The question is at which biaxial strain in the (100) plane the density of FeCoB (Fmmm) comes to 7.684 g/cm³ to within 0.010 g/cm³. It is answered by calculations with MACE-MPA-0 in MACE. No setting other than -0.8, 0, +0.8 and +1.6 % can be used in the runs.

The first run is made at 0 % and gives 7.843 g/cm³.

At this stage the result is too high, and stretching a crystal usually lowers its density. Setting +1.6 % is therefore run next. It gives 7.685 g/cm³. The result agrees with the target of 7.684 g/cm³ to within the tolerance, so the search is complete after two runs.